This example asks at which pressure the minimum direct gap of ZnS (zinc blende) equals 2.35 eV, to within 0.01 eV. We answer it by calculations in FLEUR with PW91. These calculations start from structures that had been relaxed with PBEsol, not with the method used for the values themselves. Calculations are available only at the following settings: 0, 1.5, 3 and 4.5 GPa.

A first run at 0 GPa yields 2.19 eV.

Since the first run already sat at one end of the range of settings and its value was too low, the remaining candidates all lie on one side of it. Of these, 3 GPa comes next, and it gives 2.35 eV.

So the answer is 3 GPa, where the value is 2.35 eV. The search needed two runs.